Finding the strain along [1-100] under uniaxial stress that gives Li2NbPS6 (R3) a chosen minimum direct gap

This section looks for the strain along [1-100] under uniaxial stress at which the minimum direct gap of Li2NbPS6 (R3) comes to 0.86 eV (to within 0.01 eV). The calculations use PBE+D3(BJ) in GPAW. Calculations can be run only at the following settings: -1, 0, +1 and +2 %.

The search starts at 0 %. The result there is 0.90 eV. The value is too high. A single run cannot tell us in which direction to move, so we try -1 % next, which gives 0.86 eV. The value lies inside the tolerance, so the search finishes with two runs.